# Biaxial strain in the (0001) plane required for a target in-plane stress in Mg2TiGeO6 (R3)

For Mg2TiGeO6 (R3), the biaxial strain in the (0001) plane that gives an in-plane stress of −7.4 GPa within 0.7 GPa is determined with rigid-ion Morse, using LAMMPS 22 Jul 2025. The available settings are limited to -1.6, -0.8, +0.8 and +1.6 %.

The first run, at −0.8 %, gives −3.6 GPa. The value obtained so far is too high. Since more stretching needs more tensile stress, −1.6 % was run next, and −7.3 GPa was obtained. The target of −7.4 GPa is thereby met within the tolerance. No further runs are needed.